Searching single layers for a chosen electron affinity

Which of 12 single layers gives an electron affinity of 5.1 eV? We accept results within 0.1 eV. Calculations use LAK in VASP, one candidate at a time. The crystal structures were relaxed beforehand with PBE.

We already have band gaps for all candidates from earlier calculations. They are listed below.

| candidate | band gap (eV) |
|---|---|
| AlSe | 2.65 |
| Bi3Sb3Se8S | 1.09 |
| Sc4Se3S3 | 2.12 |
| GaSe | 2.61 |
| ZrPb3S8 | 0.37 |
| MgSnI6 | 1.56 |
| InSe | 2.07 |
| SbI3 | 2.51 |
| BN | 5.06 |
| YI3 | 3.65 |
| AsI3 | 2.50 |
| Zr2Se3S | 1.02 |

The choice is guided by earlier results for single layers. They show that a larger band gap mostly comes with a smaller electron affinity.

The search begins with GaSe, which gives 3.5 eV. The value falls short. Bi3Sb3Se8S has a smaller band gap, namely 1.09 eV. We calculate it and get 4.7 eV. A linear estimate from the last two points suggests a band gap near 0.58 eV. The closest remaining crystal is ZrPb3S8, at 0.37 eV. The result is 6.7 eV. A straight line through the last two points hits the target near a band gap of 0.95 eV. The best remaining match is Zr2Se3S, at 1.02 eV. Its result is 5.1 eV. This crystal matches the target within the tolerance. The search is done.